## Finding the share of S replaced by Se at which TiS2 (single layer) has the desired electron affinity

At what share of S replaced by Se does the electron affinity of TiS2 (single layer) reach 5.293 eV, within 0.020 eV? This is determined by calculations with HSE06 in VASP 6.6.1. Before these calculations, the structures were relaxed with PBE, which is not the method used here. The runs are restricted to the settings 0, 25, 50, 75 and 100 %. Intermediate values cannot be computed.

The first run, at 50 %, gives 5.464 eV. As the value is above the target and one run cannot show the direction, the next run is at 100 %. The result is 5.301 eV. The result lies within the tolerance of the target value, so the search is complete after two runs.